## Searching films with (010) faces for a target band gap

Among 11 films with (010) faces, we look for a crystal whose band gap equals 0.411 eV within 0.080 eV. Each candidate is calculated in turn with PBEsol in VASP 6.6.1. We collect the mean nearest-neighbour distance of the candidates, taken from earlier calculations, in the following table.

| candidate | crystal structure | film | mean nearest-neighbour distance (Å) |
|---|---|---|---|
| Ga5Sb4As(010) | Cm | 4.3 Å | 2.53 |
| La3B3S2O7(010) | – | 8 Å, S at the surface | 1.63 |
| W5Mo(010) | Cmmm | 6.7 Å | 2.67 |
| TiAl4W(010) | Amm2 | 7.6 Å | 2.67 |
| Ga2InAsP2(010) | Cm | 6.0 Å | 2.39 |
| Al2WMoSi2(010) | – | 8 Å, Al at the surface | 2.59 |
| Au2S3(010) | Fdd2 | 10.6 Å | 2.32 |
| LuTaO4(010) | P2/c | 10.8 Å | 1.95 |
| NaCoO2(010) | Pmmn | 8.6 Å | 1.98 |
| Ta2WMoSi8(010) | Cmm2 | 8.0 Å | 2.53 |
| Sn2PbO3(010) | P2_1/m | 3.9 Å | 2.12 |

Earlier results for films with (010) faces show that those with a larger mean nearest-neighbour distance mostly have a smaller band gap, and this trend guides the choice among the candidates. A first calculation for Ta2WMoSi8(010) gives 0.000 eV. To bring the value up, we select Ga2InAsP2(010), whose mean nearest-neighbour distance of 2.39 Å is smaller, and obtain 0.377 eV. This crystal therefore matches the target of 0.411 eV, and the search stops after two runs.